### Finding the pressure that gives AlIn2Sb2P (C2/m) a chosen lattice parameter c

The aim is to find the pressure at which the lattice parameter c of AlIn2Sb2P (C2/m) reaches 16.74 Å, within 0.06 Å. Calculations with PBE in VASP 6.6.1 answer this. The calculations are available only at the following settings: 0, 2, 4 and 6 GPa.

The initial setting is 6 GPa. It gives 16.50 Å.

The value obtained so far was too low. It is known that pressure usually shortens the lattice parameters. The next run therefore used 4 GPa, on the side this points to. It gave 16.74 Å. The result meets the target of 16.74 Å within the tolerance. No further run is needed, and the search ends after two runs.